We want the biaxial strain in the (001) plane at which Ni3O4 (Fd-3m) has a volume per atom of 9.33 Å³, within 0.01 Å³. To find it, runs are made with PBEsol in the unnamed plane-wave code. Runs are possible at 0, +1, +2 and +3 % and at no other settings.

Starting at 0 %, we obtain 9.17 Å³.

The value so far is too low. Since stretching a crystal usually gives it more volume, the next setting to try is +1 %, which gives 9.23 Å³.

A linear estimate from the last two runs puts the target at roughly +2.7 %. We therefore run at +3 %, the closest available setting, and obtain 9.32 Å³.

That is close enough to the target to count, and the search ends here.

The table below lists every run described above, in the order in which it was carried out.

```
strain (%)	volume per atom (Å³)
0	9.17
1	9.23
3	9.32
```